Among 14 crystals that contain barium, which one has a band gap of 6.12 eV to within 0.20 eV? I find out by calculating candidates one by one with HSE06@PBE, in GPAW. Before these calculations I relaxed the crystal structures with a different method, PBEsol.

Known beforehand is the mean atomic mass of each candidate. It is listed here.

\begin{tabular}{lrr}
\hline
candidate & structure & mean atomic mass (u) \\
\hline
BaSrHfPbO6 & F-43m & 71 \\
Ba3Nb2PbO9 & P6\_3/mmc & 63 \\
BaZn2F6 & P-3m1 & 42 \\
Ba2TaAlO6 & Fm-3m & 58 \\
BaCdW2O8 & I-4 & 62 \\
BaHgCl2F2 & R-3m & 74 \\
BaGaGeH & P3m1 & 70 \\
BaSrZrHfO6 & P4\_2/mmc & 59 \\
BaLiSb & P6\_3/mmc & 89 \\
Ba4P2ClF & C2/m & 83 \\
Ba2NbInO6 & P4/mmm & 58 \\
BaCaMg4As4 & P2/m & 57 \\
Ba2ZnSb2 & Ibam & 117 \\
BaCaZr2O6 & Cmmm & 46 \\
\hline
\end{tabular}

The choice is guided by a trend seen earlier for crystals that contain barium. Where the mean atomic mass is higher, the band gap is mostly smaller. For Ba4P2ClF, the first candidate, the result is 1.78 eV. The value falls short of the target. Next comes BaCaZr2O6, with a lower mean atomic mass of 46 u, and it gives 5.01 eV. Too low. I therefore pick BaZn2F6, whose mean atomic mass is lower at 42 u, and obtain 6.06 eV. With this result the crystal matches the target, and I stop.